Dependence of the strain normal to the plane of Ga4Ru3 (C2/m) on biaxial strain in the (100) plane

Calculations with PBEsol in the unnamed code are used to find the biaxial strain in the (100) plane at which Ga4Ru3 (C2/m) has a strain normal to the plane of 1.43 %, within 0.10 %. The available settings are limited to -1, -0.5, +0.5 and +1 %.

At +1 %, a value of −1.49 % is obtained in the first run. Because a crystal that is stretched in a plane usually gets thinner across it, and the value so far is too low, the search was moved to −0.5 %. A value of 0.73 % was found. From a straight line through the two most recent results, the target is expected near −0.97 %. At −1 %, the closest available setting, 1.44 % is obtained. This lies within the tolerance of the target, and the search is stopped here.

The runs described above are collected in the following table in chronological order.

| strain (%) | normal strain (%) |
|---|---|
| 1 | −1.49 |
| −0.5 | 0.73 |
| −1 | 1.44 |